## Target density for MoSi2 (I4/mmm), varying the biaxial strain in the (001) plane

Goal: find the biaxial strain in the (001) plane at which the density of MoSi2 (I4/mmm) reaches 6.437 g/cm³, within 0.020 g/cm³. Calculations with PET-OMat-S in UPET answer this. Runs are possible only at -2.4, -1.2, 0, +1.2 and +2.4 %.

Run one is at 0 % and gives 6.208 g/cm³. Stretching a crystal usually lowers its density. With the current value too low, that points to −1.2 %, which gives 6.326 g/cm³. By a straight line through the last two points, the target lies at about −2.3 %. The run at −2.4 %, the closest setting available, gives 6.444 g/cm³. The search ends with this run, as the result lies within the tolerance.